## Selecting from crystals that contain strontium by minimum direct gap

Among 15 crystals that contain strontium, one with a minimum direct gap of 4.05 eV (tolerance 0.10 eV) is sought. Candidates are calculated one after the other with MS2 in VASP. The table below gives the formation energy of the candidates, as obtained in earlier calculations.

| candidate | formation energy (eV/atom) |
|---|---|
| SrCaZr2O6 (I-42m) | -3.458 |
| Sr2NbAlO6 (Fm-3m) | -3.136 |
| Sr2TiPbO6 (Amm2) | -2.541 |
| SrCaHf2O6 (P4/mmm) | -3.475 |
| K2SrTa2O7 (I4/mmm) | -2.874 |
| SrHf2SnO6 (P4/mmm) | -3.037 |
| SrMg2N2 (P-3m1) | -0.778 |
| K2SrNb2O7 (I4/mmm) | -2.679 |
| BaSrHf2O6 (P4/mmm) | -3.558 |
| SrCaSn2O6 (P4/mmm) | -2.382 |
| Sr2HfSnO6 (C2/m) | -3.032 |
| K2SrSb2O7 (I4/mmm) | -2.018 |
| SrGeO3 (cubic perovskite) | -2.391 |
| SrHf2PbO6 (P4/mmm) | -3.095 |
| Sr2HfPbO6 (C2/m) | -2.732 |

Earlier results for crystals that contain strontium show that those with a higher formation energy mostly have a smaller minimum direct gap. This guides the choice of the next candidate.

1. The search begins with Sr2NbAlO6. Its calculated minimum direct gap is 3.09 eV.
2. This is too low, so a crystal with a lower formation energy is next: BaSrHf2O6, whose formation energy is -3.558 eV/atom. It gives 4.18 eV.
3. Following a straight line through the last two results, the target should lie near a formation energy of -3.508 eV/atom. The closest remaining candidate, SrCaHf2O6 at -3.475 eV/atom, gives 4.34 eV.
4. Contrary to the rule of thumb, SrCaHf2O6 lies further from the target than before. So the formation energy does not decide alone, and we go on. To bring the value down, we go to a higher formation energy. The candidate SrCaZr2O6, at -3.458 eV/atom, gives 4.11 eV.

This crystal therefore meets the requirement, which completes the search.